Calculations with LAK in VASP 6.6.1 are used to find the pressure that brings the mean nearest-neighbour distance of MgH2 (rutile) to 1.8486 Å within 0.0040 Å. Calculations are available only at the following settings: 0, 2.5, 5 and 7.5 GPa.

The first run, at 0 GPa, gives 1.9362 Å. The value so far is too high. Since pressure usually brings the atoms closer together, the next run uses 2.5 GPa, which gives 1.9013 Å. The change was in the correct direction but insufficient, so the search continues further to 5 GPa, where the value is 1.8729 Å. The linear estimate based on the last two runs is approximately 7.1 GPa. The closest setting that can be used is 7.5 GPa, and it yields 1.8483 Å. This is within the tolerance of the target, and the search ends.